Search for Nb2Pb4O9 (P-3m1): at what pressure is the band gap equal to 1.80 eV, within 0.03 eV? Each run is a PBE calculation in GPAW. Before these calculations, all structures had been relaxed with r2SCAN. Runs are available only at 0, 2, 4 and 8 GPa.

The search starts at 0 GPa. The result is 2.33 eV. Since the first value was too high and came from an end setting, the search can only move one way. It moves to 2 GPa, which gives 2.19 eV. A straight line through the last two runs reaches the target at about 7.6 GPa. The nearest setting available is 8 GPa. It gives 1.78 eV. This is within the tolerance. The search ends.